Matching a wanted surface energy within films that contain indium

This search goes through 12 films that contain indium looking for a surface energy of 1.268 J/m², within 0.040 J/m². We run PBEsol in GPAW on one candidate at a time.

The table below collects the mean nearest-neighbour distance of each candidate, taken from earlier calculations.

\begin{tabular}{lrrr}
\hline
candidate & crystal structure & film & mean nearest-neighbour distance (Å) \\
\hline
Ca2In(010) & Pnma & 10.6 Å & 3.28 \\
GaInSbAs(11-20) & R3m & 10.8 Å & 2.54 \\
In3SbAsP(010) & Imm2 & 8.7 Å & 2.61 \\
In2Sn(010) & C2/m & 6.7 Å & 3.15 \\
GaInTe2(11-20) & R-3m & 8.5 Å & 2.79 \\
AlInCO(11-20) & P3m1 & 5.1 Å & 1.92 \\
InAs(001) & rock salt & 8.5 Å & 2.79 \\
GaIn2BiSb2(010) & Imm2 & 6.9 Å & 2.77 \\
GaIn2Te2Se(11-20) & P3m1 & 4.2 Å & 2.73 \\
ScAlIn2As4(11-20) & P3m1 & 10.6 Å & 2.54 \\
AlInO3(11-20) & R3c & 7.7 Å & 1.91 \\
KIn3(110) & Fm-3m & 8.0 Å & 3.23 \\
\hline
\end{tabular}

Earlier results for films that contain indium show that those with a larger mean nearest-neighbour distance mostly have a lower surface energy. We use this to guide the choice.

We began with KIn3(110), whose surface energy comes out at 0.286 J/m². Too low. Going to a smaller mean nearest-neighbour distance, we tried AlInCO(11-20) (1.92 Å) and got 1.284 J/m². With that, we have found the crystal we wanted, and no further candidates need checking.